Screening crystals of space group P-42m for a target minimum optical phonon frequency

The search looked for a minimum optical phonon frequency of 60.0 cm⁻¹, within 2.0 cm⁻¹, among 8 crystals of space group P-42m. Each candidate was calculated in turn in CP2K 2026.2 at the LDA level.

Earlier calculations had given the bulk modulus for each candidate, listed in the table below.

```
candidate,bulk modulus (GPa)
CaCdHg6S8,61.6
Al4Bi2SbAs,55.1
Si5GeSn2,76.9
Tl5CuSe8,31.7
Si5Sn2Pb,69.8
Ga4SbAsP2,75.1
In4SbAsP2,60.1
Al4SbAsP2,75.0
```

Earlier results for crystals of space group P-42m showed that those with a higher bulk modulus mostly had a higher minimum optical phonon frequency, and this guided the choice of candidates.

The first candidate was In4SbAsP2, whose minimum optical phonon frequency came out as 48.7 cm⁻¹. The result was too low, so a crystal with a higher bulk modulus was taken next: Si5Sn2Pb, whose bulk modulus is 69.8 GPa. It gave 59.1 cm⁻¹. The search ended here, since this was the crystal that had been sought.